This search goes through 9 crystals of space group P3m1 that contain selenium looking for a band gap of 0.162 eV (tolerance 0.030 eV). Each candidate is calculated on its own, using PBE+D3 in SIESTA. The crystal structures were relaxed beforehand with PBE+D3(BJ).

Here is the mean atomic mass for every candidate, known before the search:

```
candidate,mean atomic mass (u)
Ga6In2Se5S3,71
SnSeS,77
GaIn3Se2S2,80
GaIn7TeSe7,97
Bi6TeSe5,148
Ga3InSe4,80
Ga8Se7S,71
Al4TeSeS2,47
GaInSeS,74
```

Among crystals of space group P3m1 that contain selenium, a higher mean atomic mass mostly goes with a smaller band gap in earlier results. We use that to guide the choice. The first run is Ga8Se7S, giving 0.896 eV. Too high, so we chose Bi6TeSe5, with a higher mean atomic mass of 148 u. It gives 0.000 eV. That falls short. Trying a lower mean atomic mass with GaIn7TeSe7 (97 u) gives 0.179 eV. That matches 0.162 eV within the tolerance, so this is our crystal.